There are 9 crystals of two elements to choose from. We look for one with a shear modulus of 55 GPa, within 3 GPa. The shear modulus is calculated with AM05 in Quantum ESPRESSO, one candidate at a time.

Previous calculations provide the mean nearest-neighbour distance for all candidates. They are listed in the following table.

| candidate | mean nearest-neighbour distance (Å) |
|---|---|
| BP (zinc blende) | 1.96 |
| SnTe (rock salt) | 3.15 |
| Ir2Sb (antifluorite) | 2.59 |
| WO3 (P4/nmm) | 1.83 |
| ZrO2 (fluorite) | 2.19 |
| GaAs (zinc blende) | 2.45 |
| ScAs (rock salt) | 2.71 |
| Ir2P (antifluorite) | 2.39 |
| Al2Pt (antifluorite) | 2.55 |

Earlier data on crystals of two elements help here. In these, the shear modulus is mostly lower where the mean nearest-neighbour distance is larger. This tells us which candidate to try.

We start with Ir2P. The result is 105 GPa.

The result is above the target. The next candidate should have a larger mean nearest-neighbour distance. We take ScAs, whose mean nearest-neighbour distance is 2.71 Å. It gives 56 GPa.

This crystal meets the tolerance. The search ends after two runs.